This search finds the biaxial strain in its plane for which the band gap of GaIn3Se3S (single layer) equals 1.967 eV within 0.020 eV. Calculations: MS2, VASP. All crystal structures had been relaxed with r2SCAN before these calculations. The available settings are -1.5, -0.75, 0, +0.75 and +1.5 %. No other settings can be run.

A first calculation at 0 % returns 1.756 eV. That is too low. We need a second point to see the trend and choose +1.5 %. The result is 1.524 eV. A straight line through the last two points gives about -1.36 %. The nearest available setting is -1.5 %. It yields 1.961 eV. This lies within the tolerance of the target. The search took three runs.

The following table gives every run in sequence.

```
strain (%)  band gap (eV)
0                   1.756
1.5                 1.524
-1.5                1.961
```